Which of 12 crystals that contain cadmium gives a minimum direct gap of 0.517 eV? We accept results within 0.060 eV. Calculations use PBE in VASP, one candidate at a time.

Earlier calculations give the mean nearest-neighbour distance of each candidate. The table below lists them.

| candidate | structure | mean nearest-neighbour distance (Å) |
|---|---|---|
| Zn3CdSe4 | Amm2 | 2.509 |
| MgZn2CdO4 | Amm2 | 2.015 |
| BaCdF4 | R-3m | 2.433 |
| Mg2ZnCdO4 | Amm2 | 2.006 |
| Cd5HgS6 | Cm | 2.571 |
| CdSb2 | Pna2_1 | 2.839 |
| MgCd2Br6 | P-3m1 | 2.499 |
| HgCdSe2 | C2 | 2.599 |
| MgZn2Cd2S5 | C2/m | 2.563 |
| SrCd4PbO6 | Cmmm | 2.263 |
| Mg3Cd5SeS7 | R3m | 2.520 |
| Cd4SeS3 | Pmm2 | 2.583 |

The choice is guided by earlier results for crystals that contain cadmium. They show that a larger mean nearest-neighbour distance mostly comes with a smaller minimum direct gap.

Candidate 1 is BaCdF4. It gives 4.078 eV. Above target. The next choice is CdSb2, with a larger mean nearest-neighbour distance of 2.839 Å. Its result is 0.546 eV. This crystal matches the target within the tolerance. The search is done.